This search looks for the biaxial strain in the (0001) plane at which ScAgSe2 (P-3m1) has a density of 6.19 g/cm³, within 0.01 g/cm³. Each run uses PBEsol in VASP. Runs are available only at -0.75, 0, +0.75 and +1.5 %.

The search starts at +1.5 %. The result is 6.10 g/cm³. The last result was too low. The next setting was chosen on the side indicated by a known effect. That effect is that stretching a crystal usually lowers its density. With +0.75 %, the value is 6.15 g/cm³.

From a straight line through the last two runs, the target lies at about +0.15 %. At 0 %, the nearest setting, the result is 6.20 g/cm³. The search finished after three runs. The last result is within the tolerance.